**The surface energy of films that contain copper and the search for a specified value**

The task is to identify which of 11 films that contain copper has a surface energy of 1.522 J/m², within 0.020 J/m². The surface energy is calculated with EAM in LAMMPS, one candidate at a time. The candidates and their mean nearest-neighbour distance, as known from earlier calculations, are given in the table below.

<table>
<tr><th>candidate</th><th>crystal structure</th><th>film</th><th>mean nearest-neighbour distance (Å)</th></tr>
<tr><td>Al3Cu4(11-20)</td><td>R-3m</td><td>6.7 Å</td><td>2.5385</td></tr>
<tr><td>CoCu3Ag(010)</td><td>Imm2</td><td>5.5 Å</td><td>2.5172</td></tr>
<tr><td>Cu2Au(11-20)</td><td>CdI2 type</td><td>4.1 Å</td><td>2.5013</td></tr>
<tr><td>Cu9Au2Pt(0001)</td><td>P-3m1</td><td>12.8 Å</td><td>2.5819</td></tr>
<tr><td>TiNiCu(110)</td><td>I4mm</td><td>4.4 Å</td><td>2.5198</td></tr>
<tr><td>CuAg(110)</td><td>P4/nmm</td><td>7.9 Å</td><td>2.5719</td></tr>
<tr><td>Al2Cu(11-20)</td><td>CdI2 type</td><td>7.1 Å</td><td>2.5326</td></tr>
<tr><td>AlNiCu2(11-20)</td><td>P3m1</td><td>4.0 Å</td><td>2.5125</td></tr>
<tr><td>Cu2Pt(100)</td><td>I4/mmm</td><td>5.5 Å</td><td>2.5117</td></tr>
<tr><td>Cu3Pd2(10-11)</td><td>R-3m</td><td>4.7 Å</td><td>2.4729</td></tr>
<tr><td>FeCu4(10-11)</td><td>R-3m</td><td>6.6 Å</td><td>2.4515</td></tr>
</table>

The choice of candidates is guided by earlier results for films that contain copper, in which a larger mean nearest-neighbour distance mostly accompanies a lower surface energy. For Cu2Au(11-20), the first candidate, the surface energy comes out as 1.682 J/m². The value is above the target. A larger mean nearest-neighbour distance is therefore sought, and CoCu3Ag(010) (2.5172 Å) is calculated next, giving 1.526 J/m². The search among the crystals is therefore complete, with this crystal meeting the target of 1.522 J/m².